**Finding a given maximum zone-centre phonon frequency without LO shift within crystals of space group I4/mmm**

Target: a maximum zone-centre phonon frequency without LO shift of 1534.6 cm⁻¹, within 50.0 cm⁻¹. Candidates: 14 crystals of space group I4/mmm. Method: PBE in the unnamed plane-wave code, one candidate per run.

From earlier calculations, the candidates have the following volumes per atom:

```
candidate,volume per atom (Å³)
YIn2BN4,12.67
Li2MgNb2O7,11.79
NbAs2,16.95
TiAl2Ni,14.20
Pd2Pt,15.39
Sr4TaNbAl2O12,12.34
Zr3GeO8,10.80
CaO2,12.80
CaPd2P2,16.97
MnSi2,11.82
Ge2BC2,12.51
LaCu2Si2,17.23
Pt2BC2,10.72
Li2Nb2ZnO7,11.80
```

Earlier results for crystals of space group I4/mmm show that a larger volume per atom mostly goes with a lower maximum zone-centre phonon frequency without LO shift. This guides the choice.

The first candidate is LaCu2Si2, with a maximum zone-centre phonon frequency without LO shift of 367.2 cm⁻¹. Below the target. Next is Pt2BC2, whose volume per atom is smaller at 10.72 Å³, giving 1504.1 cm⁻¹. This crystal is the one sought, and the search ends.